The question was which of 10 crystals that contain zirconium has a longitudinal speed of sound of 7.06 km/s, to within 0.05 km/s. I calculated the longitudinal speed of sound for one candidate at a time with MACE-MPA-0+D3(BJ) in MACE 0.3.16.

The table below gives the volume per atom for each candidate, taken from earlier calculations.

```
candidate      structure  volume per atom (Å³)
Ba3Zr2SnO9        P4/mmm                  14.9
Ba2ZrPbO6          Fm-3m                  15.6
Ce3ZrO8           P4/mmm                  12.8
Mg2ZrHfTi2O10         Cm                  12.5
ZrGe2SnO6            R3m                  14.3
Zr2HfSnO8           C222                  14.4
ZrSiSe            P4/nmm                  17.8
ZrSi2Ge4SnO16         Cm                   9.9
Zr3Hf3Si2O16        F222                  10.7
ZrHf3O8             R-3m                  10.9
```

I chose candidates with one trend in mind: in earlier results for crystals that contain zirconium, those with a larger volume per atom tend to have a lower longitudinal speed of sound. The search began with ZrSi2Ge4SnO16, giving 8.26 km/s. Since the result is above the target, I picked ZrGe2SnO6, whose volume per atom is larger, at 14.3 Å³. It came out at 5.54 km/s. Going by a straight line through the last two results, the target should lie at a volume per atom near 11.8 Å³. I chose Mg2ZrHfTi2O10 (12.5 Å³), the closest of those not yet tried, and got 6.97 km/s. Since the result is below the target, I picked ZrHf3O8, whose volume per atom is smaller, at 10.9 Å³. It came out at 6.43 km/s. The result for ZrHf3O8 moved away from the target, against the rule of thumb, so the volume per atom is clearly not all that counts. With the result too low, I turned to Zr3Hf3Si2O16, which has a smaller volume per atom (10.7 Å³), and obtained 7.04 km/s. This crystal fits the target, so no further candidates needed checking.